## Adjustment of the minimum direct gap of ScInN2 (P4/mmm) through the strain along [001] under uniaxial stress

The aim is to identify the strain along [001] under uniaxial stress for which the minimum direct gap of ScInN2 (P4/mmm) equals 0.489 eV to within 0.005 eV. This is addressed by calculations with SIESTA 5.4.2 at the PBE level. Runs can be carried out at 0, +1, +2 and +3 % and at no other settings.

The search is started at 0 %, which yields 0.524 eV. With the first run placed at the extreme setting and its value too high, all remaining candidates lay on one side. Of these, +1 % was calculated next and yielded 0.490 eV. The target value, 0.489 eV, is thus reached within the tolerance, and the search was stopped.